The biaxial strain in the (0001) plane at which ReWSe2S2 (P-6m2) reaches the target density of states near the Fermi level

At which biaxial strain in the (0001) plane does the density of states near the Fermi level of ReWSe2S2 (P-6m2) reach 0.545 states/eV per atom, within 0.008 states/eV per atom? Calculations with rev-vdW-DF2 in VASP 6.6.1 are used to find out. Calculations are available only at 0, +0.75, +1.5 and +2.25 %.

Starting at 0 %, the calculation returns 0.386 states/eV per atom. A value too low at the extreme setting leaves settings on one side only. Of these, +1.5 % comes next. Its result is 0.482 states/eV per atom. The last two runs, joined by a straight line, meet the target near +2.48 %. Of the available settings, +2.25 % is closest. It gives 0.542 states/eV per atom. This is within the tolerance, and the search ends.